We search 9 crystals of space group R-3m for one whose effective electron mass equals 0.17 mₑ within 0.03 mₑ. Each candidate requires a calculation with PBE, carried out in CP2K. The crystal structures had been relaxed with PBEsol before these calculations.

Earlier calculations give the minimum direct gap for each candidate, as shown below.

```
candidate,minimum direct gap (eV)
Y4InN5,1.1
Na4TlBrCl4,3.9
KRhO2,1.7
LiRhO2,1.5
HfGe5N8,0.9
Zr4HfO10,3.9
SrPbF4,4.9
Y3In2N5,1.0
NaRhO2,1.4
```

For crystals of space group R-3m, earlier results indicate that a larger minimum direct gap mostly goes with a larger effective electron mass, and the choice of candidates is guided by this.

We begin with Y4InN5, which gives 0.31 mₑ.

The value is above the target, which points to a smaller minimum direct gap. Accordingly, HfGe5N8 (minimum direct gap 0.9 eV) is calculated and gives 0.16 mₑ.

With this value the target of 0.17 mₑ is met within the tolerance, and this crystal is taken as the one sought.